Looking for a maximum zone-centre phonon frequency without LO shift of 197.94 cm⁻¹ within 20.00 cm⁻¹ among 17 crystals of space group P4/mmm, calculating one candidate at a time with PET-OMat-S in UPET.

From earlier calculations we already know the mean nearest-neighbour distance for every candidate. Here they are:

```
candidate   mean nearest-neighbour distance (Å)
La2NiSiTe6                                2.783
YCoPb5                                    3.016
NbAlPb2O6                                 2.108
Ti3Nb2MoN6                                2.123
ZnAl3Pd12                                 2.747
MgPt2W                                    2.791
NiPd2Sn                                   2.789
Ti2CuW                                    2.711
Co7Cu                                     2.480
KGdRu2S6                                  2.490
Al6CoNi4Pt                                2.510
Nb3AlRu2                                  2.768
FeNi2Pd                                   2.586
TiAg2Au                                   2.846
NbCrC2                                    2.168
NbCo6Mo                                   2.526
Ta2Cu                                     2.601
```

Earlier results for crystals of space group P4/mmm show that those with a larger mean nearest-neighbour distance mostly have a lower maximum zone-centre phonon frequency without LO shift, which helps pick the next candidate.

1. First candidate: NbCo6Mo, with a maximum zone-centre phonon frequency without LO shift of 245.69 cm⁻¹.
2. Since the value exceeds the target, the next candidate is Ta2Cu, whose mean nearest-neighbour distance is larger at 2.601 Å. Its result is 235.75 cm⁻¹.
3. From a straight line through the last two results, we'd want a mean nearest-neighbour distance near 2.886 Å. TiAg2Au comes nearest (2.846 Å) and gives 189.56 cm⁻¹.

So this crystal is the one the search was after. Done after three runs.